The aim here is to find the biaxial strain in the (0001) plane at which YNb3Mn3Ge6 (P6mm) attains an in-plane stress of 2.341 GPa, to within 0.500 GPa. The in-plane stress is computed with PBEsol in the unnamed plane-wave code. It should be kept in mind that the calculations were restricted to -1.6, -0.8, +0.8 and +1.6 %.

We begin at +1.6 %, where the calculation yields 4.311 GPa. The current value is too high, and the physics offers a clear guide here: more stretching needs more tensile stress. Following this, the search turns to +0.8 %, where the value is 2.245 GPa. That result is close enough to the target, so no further runs are needed. In total the search took two runs.